# Screening copper-doped crystals by substitution energy

Task: which of 9 copper-doped crystals has a substitution energy of 2.68 eV, within 0.10 eV? We calculate the substitution energy with PBEsol in VASP 6.6.1, one candidate at a time.

The table below shows the distance to the site's neighbours for each candidate. These values come from earlier calculations.

<table>
<tr><th>candidate</th><th>crystal structure</th><th>defect</th><th>mean distance to neighbours (Å)</th></tr>
<tr><td>LiAl2AgPd4</td><td>R-3m</td><td>Cu-doped, cell of 32 atoms</td><td>2.7839</td></tr>
<tr><td>MgZnO2</td><td>Cm</td><td>Cu-doped, −1.5% biaxial strain in the (10-10) plane, cell of 36 atoms</td><td>1.9776</td></tr>
<tr><td>CaCo2As2</td><td>I4/mmm</td><td>Cu-doped, cell of 25 atoms</td><td>2.3716</td></tr>
<tr><td>ZnCdTe2</td><td>P3m1</td><td>Cu-doped, cell of 36 atoms</td><td>2.5429</td></tr>
<tr><td>AuSb2</td><td>Pa-3</td><td>Cu-doped, cell of 24 atoms</td><td>2.6520</td></tr>
<tr><td>CaNi2Si</td><td>P6_3/mmc</td><td>Cu-doped, cell of 32 atoms</td><td>2.3967</td></tr>
<tr><td>CaMgNi4</td><td>F-43m</td><td>Cu-doped, cell of 24 atoms</td><td>2.4688</td></tr>
<tr><td>Fe2As</td><td>P4/nmm</td><td>Cu-doped, cell of 24 atoms</td><td>2.5149</td></tr>
<tr><td>Mg3Zn3Se5O</td><td>R3</td><td>Cu-doped, cell of 24 atoms</td><td>2.0542</td></tr>
</table>

For copper-doped crystals, earlier results show that a larger distance to the site's neighbours mostly goes with a lower substitution energy. We use this to pick the next candidate. Candidate 1 is Cu-doped Fe2As. We get a substitution energy of 0.72 eV. The result is too low, so we go to a smaller distance to the site's neighbours. The next candidate is Cu-doped MgZnO2 (distance to the site's neighbours 1.9776 Å). We get 2.62 eV. The search ends here, after two runs. This is the crystal we looked for.